Using PBE in FLEUR, we search for the biaxial strain in the (001) plane that gives YSc2GaN4 (P4/mmm) a minimum direct gap of 0.262 eV, within 0.006 eV. The choice is limited to -1.5, -0.75, 0, +0.75 and +1.5 %, because runs were possible only at these settings.

We start at 0 %, which gives 0.306 eV. This lies above the target. To find out which way to go, a second run is made at -0.75 %, and it gives 0.279 eV. From a straight line through the last two runs, the target should be reached near -1.22 %. The run at -1.5 %, the nearest available setting, gives 0.247 eV. No available setting meets the target. The results for -1.5 % and -0.75 % enclose 0.262 eV, yet both lie outside the tolerance. Of these, -1.5 % comes closest with 0.247 eV. Interpolating in a straight line gives about -1.15 % for the setting that would match.